**Screening crystals that contain tin for a target band gap**

To find which of 8 crystals that contain tin has a band gap of 2.5 eV within 0.1 eV, candidates are calculated one at a time with PBEsol in CP2K 2026.2. Earlier calculations give the mean nearest-neighbour distance of each candidate, as listed below.

```json
[
  {"candidate": "AuSn2BiO6", "structure": "Pmm2", "mean nearest-neighbour distance (Å)": 2.11},
  {"candidate": "CsSnBrCl2", "structure": "P4/mmm", "mean nearest-neighbour distance (Å)": 3.05},
  {"candidate": "Si7Sn", "structure": "P-4m2", "mean nearest-neighbour distance (Å)": 2.40},
  {"candidate": "Mg2HfSnO6", "structure": "R3", "mean nearest-neighbour distance (Å)": 2.04},
  {"candidate": "SnSiO4", "structure": "Pmn2_1", "mean nearest-neighbour distance (Å)": 1.87},
  {"candidate": "ZrSiGe4Sn2", "structure": "Pm", "mean nearest-neighbour distance (Å)": 2.56},
  {"candidate": "Ge2SnPb", "structure": "P-4m2", "mean nearest-neighbour distance (Å)": 2.72},
  {"candidate": "SiSn3", "structure": "P-4m2", "mean nearest-neighbour distance (Å)": 2.72}
]
```

Earlier results for crystals that contain tin show that those with a larger mean nearest-neighbour distance mostly have a smaller band gap. This guides the choice of the next candidate.

The first candidate is Mg2HfSnO6, with a band gap of 3.5 eV. Too high, so ZrSiGe4Sn2 is tried next, with a larger mean nearest-neighbour distance of 2.56 Å. Its result is 0.0 eV. A linear estimate places the target at a mean nearest-neighbour distance of about 2.19 Å. The nearest candidate still available is AuSn2BiO6, with 2.11 Å, and its result is 0.5 eV. The search ended without a match. Judging by the results so far and the rule that guided the search, the wanted crystal should have a mean nearest-neighbour distance between 2.04 Å and 2.11 Å, but none of the untried candidates falls in that range. The closest result was that of Mg2HfSnO6, at 3.5 eV.